Calculations with PBEsol in Quantum ESPRESSO 7.5 were used to determine the strain along [010] under uniaxial stress at which the uniaxial stress of Al4SbAsP2 (Pmm2) reaches 1.0 GPa, within 0.2 GPa. No settings other than -2, -1, +1 and +2 % were considered in the calculations.

The value obtained in the first run, at -1 %, is -1.1 GPa.

The next run used +2 %, which gave 2.0 GPa. This setting was chosen on the side indicated by physics, since more stretching needs more tensile stress and the preceding value was too low.

A straight line through the last two runs reaches the target at about +1.0 %. The nearest available setting is +1 %, which gives 1.0 GPa.

This value lies within the tolerance, so the search was concluded after three runs.